Using PBE in Quantum ESPRESSO 7.5, we search for the biaxial strain in the (0001) plane at which the in-plane stress of AlN (wurtzite) equals 8.838 GPa within 0.900 GPa. Keep in mind that runs exist for -2, -1, +1 and +2 % only.

Our first run is at -1 %. The result is -4.627 GPa. So far the value is too low. Since more stretching needs more tensile stress, the next run uses +2 %, which gives 8.218 GPa. The result is within the tolerance, and the search is finished after two runs.